Calculations with PBEsol (VASP) were used to establish which biaxial strain in the (001) plane brings the volume per atom of SnSiO4 (P2) to 14.63 Å³, with a tolerance of 0.04 Å³. At -2, -1, 0, +1 and +2 %, and at no other setting, runs could be performed.

At 0 %, the initial value is 14.84 Å³. Because stretching a crystal usually gives it more volume, a result that is too high points to -2 % as the next setting. That run gives 14.42 Å³. From a straight line through the two most recent results, the target should be met at roughly -1.0 %. At -1 %, the nearest available setting, the result is 14.62 Å³. That is close enough to 14.63 Å³, and the search concludes after three runs.